Selecting from crystals of the Cu3Au type by lattice parameter a

Using CHGNet 0.3.0 in the chgnet package, we calculate the lattice parameter a of 13 crystals of the Cu3Au type one by one until a value of 3.618 Å, within 0.060 Å, is found. As a guide, the known values of the mean atomic mass are listed below for each candidate.

| candidate | mean atomic mass (u) |
|---|---|
| Sr3Ca | 75.7 |
| Pt3Sn | 176.0 |
| AlPt3 | 153.1 |
| Fe3Ge | 60.0 |
| FePd3 | 93.8 |
| LiAl3 | 22.0 |
| CaPb3 | 165.4 |
| Pd3Sn | 109.5 |
| Ni3Sb | 74.5 |
| GaNi3 | 61.5 |
| NiPt3 | 161.0 |
| CaTl3 | 163.3 |
| Ni3Sn | 73.7 |

Earlier results for crystals of the Cu3Au type show that those with a higher mean atomic mass mostly have a larger lattice parameter a. This tendency guides the choice among the candidates.

We start with CaPb3, which gives 4.981 Å. With the result above the target, we continue with GaNi3, whose mean atomic mass is lower at 61.5 u. It gives 3.574 Å. For GaNi3 we obtain 3.574 Å, which meets the target after two runs.